Looking for a crystal with a chosen density of states near the Fermi level among films with (110) faces

In this part I wanted to find out which of 10 films with (110) faces has a density of states near the Fermi level of 0.538 states/eV per atom, within 0.040 states/eV per atom. I calculated the density of states near the Fermi level for one candidate at a time with PBEsol in Quantum ESPRESSO 7.5. From earlier calculations, I already knew the mean nearest-neighbour distance of each candidate. These values are listed here:

```
candidate     crystal structure                     film  mean nearest-neighbour distance (Å)
WMoSi4(110)                Cmme                    3.9 Å                                 2.40
Zr2ZnPd(110)             P4/mmm                    7.1 Å                                 2.79
ZnRu2Ge(110)             P4/mmm                    4.2 Å                                 2.57
NbO(110)                      –  10 Å, Nb at the surface                                 2.01
HfTa2C3(110)             I4/mmm                    6.7 Å                                 2.17
TiAlRu2(110)             P4/mmm                    6.4 Å                                 2.55
Co2Ni(110)               I4/mmm                    5.2 Å                                 2.40
Al2CoNi(110)             P4/mmm                    8.0 Å                                 2.42
ZrTiS2(110)                P4mm                    7.4 Å                                 2.42
NiRuSi2(110)             P4/mmm                    8.2 Å                                 2.41
```

Among films with (110) faces, a larger mean nearest-neighbour distance mostly goes with a higher density of states near the Fermi level, according to earlier results. This helped me decide which candidate to try. For HfTa2C3(110), the first candidate, I got a density of states near the Fermi level of 0.217 states/eV per atom. This was too low, so I chose a crystal with a larger mean nearest-neighbour distance next: WMoSi4(110), whose mean nearest-neighbour distance is 2.40 Å. It gave 0.525 states/eV per atom. So this is the crystal I was searching for, and I stopped at this point.